A scan over the strain along [001] under uniaxial stress to reach a wanted density for ZrHfC2 (P4/mmm)

Our aim is a density of 9.92 g/cm³ for ZrHfC2 (P4/mmm), within 0.02 g/cm³. The setting to vary is the strain along [001] under uniaxial stress, and each run is a PBEsol calculation in SIESTA 5.4.2. Runs can be done at -3.6, -2.4, -1.2 and 0 %, but not at any setting in between or beyond.

The first run, at -3.6 %, gives 9.97 g/cm³. So far the value is too high. Since stretching a crystal usually lowers its density, the next setting to try is -1.2 %, which gives 9.81 g/cm³. A linear estimate from the last two runs points to about -2.8 %. We use -2.4 %, the nearest setting we can run, and obtain 9.89 g/cm³. None of the available settings works. The target of 9.92 g/cm³ falls between the results for the neighbours -3.6 % and -2.4 %, and both miss by more than the tolerance. Of the two, -2.4 % comes closest with 9.89 g/cm³. A straight line between the results suggests about -2.8 %.